**Zn2SeS (P3m1): finding the biaxial strain in the (0001) plane for a given density**

For Zn2SeS (P3m1), which biaxial strain in the (0001) plane gives a density of 4.63 g/cm³, within 0.01 g/cm³? Each run is a Stillinger-Weber calculation in LAMMPS 22 Jul 2025. The calculations can be done at -0.8, 0, +0.8 and +1.6 % and at no other setting.

A first calculation at 0 % yields 4.69 g/cm³.

Because stretching a crystal usually lowers its density and the current value is too high, the next setting to try is +0.8 %. This yields 4.64 g/cm³.

The target was 4.63 g/cm³. This result is within the tolerance, so the search ends.